Calculations with r2SCAN in VASP are used to determine the pressure at which the volume per atom of ZrTa3Nb4N8 (P3m1) equals 10.70 Å³, within 0.02 Å³. Calculations are available only at the following settings: 0, 3, 6, 9 and 12 GPa.

The first run, at 0 GPa, gives 10.80 Å³.

It is known that pressure lowers the volume per atom. As the value was too high, the search moved to 6 GPa, and the result was 10.61 Å³.

A straight line through the last two runs reaches the target at about 3.2 GPa. The nearest available setting is 3 GPa, which gives 10.70 Å³.

The result agrees with the target of 10.70 Å³ within the tolerance, so no further runs were made.

All runs are collected in the following table in the order of execution.

```
pressure (GPa)	volume per atom (Å³)
0	10.80
6	10.61
3	10.70
```